We wish to know the biaxial strain in its plane at which the effective hole mass of GaIn3S4 (single layer) comes to 2.61 mₑ, give or take 0.20 mₑ. Calculations with PBE, carried out in VASP, will settle the question. All geometries were taken from earlier relaxations with PBEsol. Only the settings -1, -0.5, 0 and +0.5 % can be computed. Intermediate values are not available.

At 0 % the calculation gives 4.23 mₑ. Since the result is too high and its trend is not yet known, a second calculation is carried out at −1 %, giving 2.67 mₑ. This meets the target of 2.61 mₑ within the tolerance, and the search ends after two runs.